**Search among crystals of two elements for a target Young's modulus**

We searched 11 crystals of two elements for one with a Young's modulus of 22 GPa (within 3 GPa). Candidates were calculated one after another with PBE+D3(BJ) in ABINIT. Each candidate's mean nearest-neighbour distance had been calculated earlier. These values are given below.

| candidate | mean nearest-neighbour distance (Å) |
|---|---|
| InP (zinc blende) | 2.5526 |
| RbF (rock salt) | 2.8454 |
| CsCl (CsCl type) | 3.5885 |
| RbF (zinc blende) | 2.7060 |
| RbF (CsCl type) | 2.9602 |
| ZnO (zinc blende) | 1.9838 |
| CsBr (CsCl type) | 3.7324 |
| MgI2 (CdI2 type) | 2.9119 |
| MgCl2 (CdI2 type) | 2.5036 |
| ZnO (rock salt) | 2.1456 |
| MgBr2 (CdI2 type) | 2.6725 |

For crystals of two elements, earlier results indicated that the Young's modulus is mostly lower where the mean nearest-neighbour distance is larger. The choice was guided by this.

We started with ZnO (rock salt), which gave 180 GPa. Too high. The next candidate, CsBr, had a larger mean nearest-neighbour distance of 3.7324 Å and came out at 22 GPa. This was the crystal we were looking for, so the search ended after two runs.